Calculations with PET-OMat-S in UPET 0.3.1 are used to find the share of P replaced by As that gives TaNbP2 (Cm) a transverse speed of sound of 3.008 km/s, with a tolerance of 0.030 km/s. Runs are available at 0, 16.7, 50, 83.3 and 100 % and at no intermediate or further settings.

Starting at 50 %, the calculated value is 3.278 km/s. This is too high. Since one run does not show which direction to go, a second run is made at 16.7 %. It gives 3.473 km/s. A linear estimate from the last two results gives about 96 %. The closest setting that can be used is 100 %, and it gives 3.012 km/s. Since this is close enough to 3.008 km/s, the search is complete.